We determine at what share of Sn replaced by Al the lattice parameter a of SiSn (R-3m) comes to 4.21 Å within a tolerance of 0.01 Å. The calculations are carried out with PBE in CP2K. The setup permits computations at 0, 7.14, 12.5 and 25 %, and no further settings are included in the series.

At 12.5 %, the starting point of the search, the result is 4.17 Å.

The first value is below the target, and to learn which direction to take, we perform a second run at 7.14 %, where the result is 4.21 Å. That is close enough to the target, so the search stops at this point, having taken two runs.